Searching crystals of space group I4/mmm for a given transverse speed of sound

I look for a transverse speed of sound of 4.830 km/s, within 0.200 km/s, among 16 crystals of space group I4/mmm. The calculations are done with PET-OMAD-S in UPET 0.3.1, one crystal at a time. The table below lists the mean atomic mass of each candidate, which is already known.

| candidate | mean atomic mass (u) |
|---|---|
| Ta8W | 181.27 |
| YSc2AlN4 | 32.73 |
| Hf3CN2 | 95.92 |
| BaCaPd4Sb4 | 109.01 |
| HfTi2C3 | 51.71 |
| Sr2Bi | 128.07 |
| SrAu2Si2 | 107.55 |
| CaRu2Ge2 | 77.50 |
| Y2Sc2GaN5 | 40.75 |
| SrCo2Si2 | 52.33 |
| Y2Sc3N5 | 38.27 |
| TiIr3 | 156.13 |
| BaCaPd4Bi4 | 143.90 |
| NbW4 | 165.65 |
| Ti2VC3 | 30.45 |
| Mg4Te2SeS | 57.93 |

For crystals of space group I4/mmm, I know from earlier results that the transverse speed of sound mostly falls as the mean atomic mass rises. Where I need a lower transverse speed of sound, I pick a candidate whose mean atomic mass is higher.

I start with BaCaPd4Sb4, whose transverse speed of sound comes out at 1.801 km/s.

Too low, then. I move to YSc2AlN4, whose mean atomic mass is lower at 32.73 u, and get 5.308 km/s.

Drawing a straight line through the two latest points, I expect the target at a mean atomic mass of about 43.13 u. I take Y2Sc2GaN5, at 40.75 u, the nearest one left, and obtain 4.716 km/s.

That is within the tolerance, so this is the crystal I was looking for.